# Target maximum zone-centre phonon frequency without LO shift: a search across crystals of space group P-3m1 that contain oxygen

I looked for a crystal among 10 crystals of space group P-3m1 that contain oxygen with a maximum zone-centre phonon frequency without LO shift of 466.70 cm⁻¹, within 7.00 cm⁻¹, calculating the maximum zone-centre phonon frequency without LO shift for one candidate at a time with SevenNet-0 in SevenNet. For reference, the candidates and their mean nearest-neighbour distance, known from earlier calculations, are:

| candidate | mean nearest-neighbour distance (Å) |
|---|---|
| LuScO3 | 2.172 |
| YTiAl2O6 | 1.933 |
| Zr2NbO6 | 2.178 |
| SnSiO4 | 1.740 |
| LaSc2BiO6 | 2.151 |
| CdCu2SiO4 | 1.895 |
| Nb3SnPb2O9 | 2.192 |
| AlInCu2O4 | 1.919 |
| Hf2GeO6 | 2.094 |
| AlGaCu2O4 | 1.899 |

To choose among the candidates, I relied on earlier results for crystals of space group P-3m1 that contain oxygen: in these, the maximum zone-centre phonon frequency without LO shift is mostly lower where the mean nearest-neighbour distance is larger.

Starting with CdCu2SiO4, I obtain 708.74 cm⁻¹. Because this is too high, I picked Hf2GeO6 next, with a larger mean nearest-neighbour distance (2.094 Å). The calculation yields 595.87 cm⁻¹. To bring the result down, I turned to Zr2NbO6, which has a larger mean nearest-neighbour distance of 2.178 Å. Its result is 467.26 cm⁻¹. This crystal is therefore the one I was looking for.